The aim is to find, among 12 films with (110) faces, one with an electron affinity of 1.167 eV to within 0.100 eV. Each candidate was calculated in turn with PBE in GPAW. The geometries used here come from an earlier relaxation with PBEsol. The table gives the band gap of each candidate, taken from earlier calculations.

| candidate | crystal structure | film | band gap (eV) |
|---|---|---|---|
| CsCl(110) | rock salt | 14.6 Å | 4.30 |
| Li4PC2N3(110) | Amm2 | 8.0 Å | 3.05 |
| SiO2(110) | rutile | 5.9 Å | 4.11 |
| Sn(110) | diamond | 11.6 Å, H-capped | 0.35 |
| Na2PS3(110) | C2/m | 16.7 Å | 2.82 |
| ZrSiO4(110) | I4_1/amd | 9.4 Å | 4.30 |
| NaC(110) | I4_1/acd | 9.5 Å | 3.34 |
| BC2N(110) | P222_1 | 5.1 Å | 1.40 |
| AlAs(110) | zinc blende | 14.1 Å | 0.82 |
| SiC(110) | zinc blende | 9.2 Å, H-capped | 2.01 |
| BAs(110) | zinc blende | 6.8 Å | 0.43 |
| ZrNF(110) | half-Heusler | 9.1 Å | 2.89 |

Going by earlier results for films with (110) faces, candidates with a larger band gap should mostly have a smaller electron affinity, so the choice is made on that basis. We began with ZrNF(110), which gives 1.946 eV. Above the target, hence a larger band gap: SiO2(110), with 4.11 eV, gives 3.872 eV. With SiO2(110) the result drifted away from the target, against expectation from the band gap. So the band gap is not all that counts, and we went on. We are above the target, which points to a larger band gap. The next candidate is CsCl(110), with a band gap of 4.30 eV, and it gives 1.176 eV. This is the crystal sought, so the search ends here.